Among 14 films that contain oxygen, I looked for one with an electron affinity of 4.4 eV, give or take 0.2 eV. Each candidate was calculated separately with PBE in Quantum ESPRESSO 7.5.

These are the mean nearest-neighbour distance values from earlier calculations, one per candidate:

| candidate | crystal structure | film | mean nearest-neighbour distance (Å) |
|---|---|---|---|
| MgO(110) | rock salt | 16.5 Å | 2.09 |
| HfO2(001) | P2_1/c | 13.1 Å | 2.03 |
| Na2TaNbO6(11-20) | R-3 | 8.3 Å | 2.00 |
| SrCu2O3(100) | Cmmm | 4.0 Å | 1.95 |
| MgSnO3(0001) | R-3 | 19.0 Å | 2.04 |
| GeSnO4(001) | P2_1/c | 10.3 Å | 1.88 |
| NbMnO4(100) | I-4m2 | 3.9 Å | 1.86 |
| BaO2(001) | I4/mmm | 3.5 Å | 1.96 |
| ZrSO(001) | P2_13 | 8.6 Å | 2.17 |
| VCrO4(110) | Cmcm | 13.9 Å | 1.75 |
| YClO(100) | P4/nmm | 9.8 Å | 2.44 |
| Al4GeO8(001) | C2/m | 7.6 Å | 1.80 |
| Ba2LaNbO6(010) | C2/m | 9.2 Å | 2.17 |
| Cs2CuAgO2(010) | C2/m | 11.8 Å | 2.23 |

What helps here is that, in earlier results for films that contain oxygen, a larger mean nearest-neighbour distance has mostly come with a smaller electron affinity. So the mean nearest-neighbour distance can guide which one to check.

HfO2(001) comes first, at 3.2 eV. That's too low, so next is a crystal with a smaller mean nearest-neighbour distance: GeSnO4(001), at 1.88 Å. It gives 6.2 eV. A straight-line fit to the last two points suggests a mean nearest-neighbour distance of about 1.97 Å. That makes BaO2(001) (1.96 Å) the best remaining pick, and it comes out at 1.5 eV. The linear estimate from the last two results is a mean nearest-neighbour distance of about 1.91 Å. SrCu2O3(100) comes closest among those left, with 1.95 Å, and gives 4.4 eV. It's within the tolerance, so this is the one. Total: four runs.